## How the biaxial strain in the (010) plane changes the band gap of Si2GeSn3N8 (Pm)

Our task concerns Si2GeSn3N8 (Pm). We look for the biaxial strain in the (010) plane at which its band gap is 1.229 eV, within 0.020 eV. The calculations use PBEsol and run in GPAW. Keep in mind that only a few settings are available. They are -1.5, -0.75, 0, +0.75 and +1.5 %.

We begin at 0 %. The first run gives 1.148 eV.

The target is higher than this. With only one run, the direction is unknown. So we also calculate at -0.75 %, which yields 1.228 eV.

We have hit the target within the tolerance. The search is over.